**Tuning the volume per atom of MgZn2SnO4 (C2/m) by pressure**

This section determines the pressure at which the volume per atom of MgZn2SnO4 (C2/m) reaches 10.999 Å³, within 0.050 Å³. The answer is obtained from r2SCAN calculations in VASP 6.6.1. The available runs are restricted to the settings 0, 4, 8 and 12 GPa.

The first run, at 0 GPa, gives 11.777 Å³. As the current value is too high and pressure lowers the volume per atom, the search moves to 8 GPa. The result there is 10.995 Å³.

The value is within the tolerance of the target, so the search stops here, after two runs in total. An interpolation between the runs gives about 7.96 GPa for exactly 10.999 Å³.